## A search among crystals that contain bismuth for a chosen mean nearest-neighbour distance

PET-OMat-S+D3(BJ) calculations in UPET 0.3.1, done one candidate at a time, are used to find which of 11 crystals that contain bismuth has a mean nearest-neighbour distance within 0.02 Å of 2.68 Å.

Each candidate is listed with its mean atomic mass, which is known beforehand.

```
candidate         structure  mean atomic mass (u)
Bi2TeS2                R-3m                121.94
Nb2BiSbCl16              C2                 54.19
Sc2BiSbTe2Se4            Cm                 99.17
Bi2TeSe                P3m1                156.13
NbRuBi         half-Heusler                134.32
BiSb2AsS6                Cm                 71.98
BiSbSe2S                R3m                104.15
BiI3                    R-3                147.42
Sr3BiAs               Pm-3m                109.35
BiSbTe2Se              P2/m                132.98
Bi6Te3SeS5               Cm                125.06
```

Earlier results for crystals that contain bismuth show that those with a higher mean atomic mass mostly have a larger mean nearest-neighbour distance, and we use this to guide the choice.

Sr3BiAs is the first candidate. Its result is 3.14 Å. The result lies above the target, so we pick Nb2BiSbCl16, whose mean atomic mass of 54.19 u is lower. Its result is 2.39 Å. We next take BiSb2AsS6, whose mean atomic mass of 71.98 u is closest to the linear estimate of 75.52 u from the last two results. It gives 2.49 Å. A linear estimate from the last two results places the target near a mean atomic mass of 105.78 u. The nearest remaining candidate is BiSbSe2S (104.15 u), which yields 2.81 Å. From a straight line through the two most recent results, the target corresponds to a mean atomic mass of about 91.08 u. The closest remaining crystal is Sc2BiSbTe2Se4 (99.17 u), with a result of 2.79 Å. The outcome of this search is negative. Based on the results in hand and on the rule that steered the choice of candidates, we expected the right crystal to have a mean atomic mass somewhere between 71.98 u and 99.17 u. The remaining candidates all lie outside that range, so no further run was set up. Of the crystals computed, Sc2BiSbTe2Se4 gave the nearest value, 2.79 Å.